Finding the pressure that gives NaLaSn2O6 (Fm-3m) the wanted mean nearest-neighbour distance

Here's a search for the pressure at which NaLaSn2O6 (Fm-3m) has a mean nearest-neighbour distance of 2.171 Å (tolerance 0.002 Å). All runs are SevenNet-0+D3(BJ), done in SevenNet 0.13.0. Keep in mind that runs are only possible at 0, 2.5, 5, 7.5 and 10 GPa, so the answer has to be one of those settings.

First run: 0 GPa, giving 2.192 Å. The value so far is too high. Since pressure usually brings the atoms closer together, the next setting to try is 5 GPa, which gave 2.170 Å. Good enough, as it's inside the tolerance, and the search ends there.